## The lattice parameter c of GaBN2 (R3m) as a function of share of Ga replaced by Al

The aim is to find the share of Ga replaced by Al that brings the lattice parameter c of GaBN2 (R3m) to 14.21 Å, within 0.01 Å. Each run is a PBEsol calculation in VASP. For reference, the available settings are 0, 33.3, 66.7 and 100 %, and no others.

Starting at 100 %, the calculation gives 14.01 Å.

Since the first run already used the outermost setting and fell short, only one side of the range is left to try. With 33.3 %, the value comes out at 14.21 Å.

The value is now close enough to 14.21 Å, and the search ends after two runs.